We need the biaxial strain in the (010) plane that brings the volume per atom of ZrHfTi2N4 (Pmmm) to 10.750 Å³, within 0.020 Å³. Runs are made with PBE in VASP 6.6.1. Runs are possible at -0.8, 0, +0.8 and +1.6 % only.

Run 1 at +0.8 % gives 11.029 Å³.

It is known that stretching a crystal usually gives it more volume. The value is too high, so 0 % is the next setting. It gives 10.896 Å³.

The last two points, joined by a straight line, hit the target near -0.88 %. Next run: -0.8 %. Result: 10.763 Å³.

This falls within the tolerance, and the search is done.